**Which of the crystals of space group Pmn2_1 has the volume per atom we are after**

To find which of 13 crystals of space group Pmn2_1 reaches a volume per atom of 15.4 Å³ (within 0.5 Å³), I calculated candidates one after the other using PBEsol in GPAW 26.7.0. For guidance I had the mean atomic mass of all candidates already, as in this table.

| candidate | mean atomic mass (u) |
|---|---|
| HfTiO4 | 48 |
| SnSiO4 | 35 |
| ZnSnN2 | 53 |
| FeOF | 30 |
| NbWTe4 | 131 |
| Ni4SiGe | 56 |
| ZrMnSi2 | 51 |
| GaCd2AgS4 | 66 |
| Pd2SiGe | 78 |
| TiMnSi2 | 40 |
| TiMoS5 | 43 |
| HfMnSi2 | 72 |
| Ag2PdSn | 110 |

For crystals of space group Pmn2_1, previous results suggest that the mean atomic mass and the volume per atom mostly rise together. Candidates with a higher mean atomic mass should therefore have a larger volume per atom, and I chose on that basis.

The first candidate was Ni4SiGe, and its volume per atom came out as 11.1 Å³. With the result too low, Pd2SiGe came next because of its higher mean atomic mass (78 u). It gave 15.2 Å³. That puts it within the tolerance, so I stopped the search with this crystal.